**Searching crystals that contain gallium for a given volume per atom**

Which of 17 crystals that contain gallium has a volume per atom of 9.2 Å³, to within 0.4 Å³? We calculate the volume per atom for one candidate at a time, using PBE in VASP.

Each candidate is listed below together with its mean atomic mass, which is known beforehand.

```
candidate              mean atomic mass (u)
Tb2Mn14Ga3C2 (P-1)                     62.9
Sc3Ga2InN6 (C2)                        39.4
GaTlSe2 (I222)                        108.0
Dy2Ga12Ni (P4/nbm)                     81.4
GaCd2Ni3 (P4/mmm)                      78.4
Al2Ga3AsP4 (Imm2)                      46.2
Ga3BiN2 (I-4m2)                        74.4
AlGa2N3 (P-3m1)                        34.7
GaPd3BiS2 (R-3m)                       94.6
AlGa (P-3m1)                           48.4
LaYGa2O6 (P-3m1)                       46.3
Tm2Mn12GaGe11 (P6mm)                   71.8
Pr3Ga8CoSn2 (Pmmm)                     91.2
Ga2InN3 (I-4m2)                        49.4
Al3Ga2InN6 (Cm)                        34.9
Zr2GaNi12Sn11 (P-6m2)                  87.0
Zr3TiAl3Ga (Pm)                        59.0
```

Earlier results for crystals that contain gallium show that those with a higher mean atomic mass mostly have a larger volume per atom, and we use this to guide the choice among the candidates.

1. First we calculate Dy2Ga12Ni and obtain a volume per atom of 18.5 Å³.
2. The value lies above the target, so the next candidate should have a lower mean atomic mass. We take Al3Ga2InN6, with 34.9 u, and obtain 11.8 Å³.
3. Since the result is too high, we choose AlGa2N3, whose mean atomic mass of 34.7 u is lower. The calculation gives 9.3 Å³.

With this result the search ends, since the crystal matches the target of 9.2 Å³.